The aim is to find the strain along [100] under uniaxial stress at which Ta3CN2 (C2/m) has a uniaxial stress of -4.0 GPa, to within 0.4 GPa. Each trial setting is calculated with PET-OMAD-S using UPET 0.3.1. Runs are available at -1, -0.5, +0.5 and +1 % and at no other settings.

At +0.5 %, the starting point, the calculation yields 2.0 GPa. The value obtained so far is too high. Since more stretching needs more tensile stress, the next run uses -0.5 %, which gives -2.1 GPa.

The linear estimate from the last two runs is about -0.96 %. The nearest setting we can use is -1 %, and it gives -4.2 GPa. This is within the tolerance, so the search is complete.

Each of the runs above appears in the table below, in the order it was made.

| strain (%) | uniaxial stress (GPa) |
|---|---|
| 0.5 | 2.0 |
| -0.5 | -2.1 |
| -1 | -4.2 |